Finding the strain along [0001] under uniaxial stress that sets the volume per atom of TiCo6SiGe5 (P6mm)

Question: at which strain along [0001] under uniaxial stress does the volume per atom of TiCo6SiGe5 (P6mm) reach 12.88 Å³, within 0.01 Å³? We answer this with SevenNet-l3i5 calculations in SevenNet. Runs are only possible at -1.5, -0.75, 0, +0.75 and +1.5 %.

The first run, at 0 %, gives 12.80 Å³. The last result is too low. The relevant physics is that stretching a crystal usually gives it more volume. +0.75 % lies on the side this suggests. Its result is 12.83 Å³. A straight line through the last two points hits the target near +2.00 %. Running at +1.5 %, the closest setting, gives 12.87 Å³. This value is close enough to the target of 12.88 Å³. The search took three runs.